Which of the crystals of space group Cm reaches the wanted minimum direct gap?

Which of 15 crystals of space group Cm has a minimum direct gap of 3.526 eV, within 0.070 eV? We calculate the minimum direct gap one candidate at a time with PBE in SIESTA 5.4.2. The table shows the formation energy of every candidate, taken from earlier calculations.

| candidate | formation energy (eV/atom) |
|---|---|
| Y2Sc3InN6 | -1.651 |
| ZrWN2O2 | -1.883 |
| Zn6SnTe6Se | -0.312 |
| YGa2InN4 | -0.462 |
| Al4SbP3 | -0.485 |
| Al2In3As5 | -0.348 |
| Mg5CdO6 | -2.463 |
| In2Cd3SiO8 | -1.483 |
| YScIn2N4 | -0.913 |
| GaInBP3 | -0.084 |
| HfTa2PbSe8 | -0.652 |
| LaAlO3 | -3.076 |
| Ga2InN3 | -0.343 |
| Al2GaP3 | -0.556 |
| YGa2N3 | -0.831 |

Among crystals of space group Cm, a higher formation energy mostly goes with a smaller minimum direct gap, according to earlier results. The search uses this to pick candidates.

We start with YGa2N3, which gives 1.125 eV. Too low. We therefore turn to LaAlO3, whose formation energy is lower at -3.076 eV/atom, and obtain 3.527 eV. This is the crystal in question, and the search ends after two runs.